The mean nearest-neighbour distance of MgZn5O6 (P31m) is to be brought to 1.968 Å, within 0.001 Å, by choosing the biaxial strain in the (10-10) plane. Rigid-ion Morse calculations in LAMMPS 22 Jul 2025 are used. Runs can be made at -1, 0, +1 and +2 % only.

The first run is made at 0 %. The result is 1.963 Å. The result so far was too low. Since stretching a crystal usually moves its atoms apart, the next run used +1 %. It gave 1.967 Å. The result lies within the tolerance. No further runs were needed.